At which biaxial strain in its plane does the film height of W2Te3S (single layer) hit 3.711 Å, within 0.006 Å? We find out by running PBEsol calculations in GPAW. Keep in mind that the calculations can only be done at -1.5, 0, +1.5 and +3 %.

The first run, at -1.5 %, gives 3.795 Å. Run one was already at the end of the range, and the value was too high. That leaves one direction to go, so the next run used +1.5 %. Result: 3.715 Å. Good enough: it is inside the tolerance band around 3.711 Å, so no further runs are needed.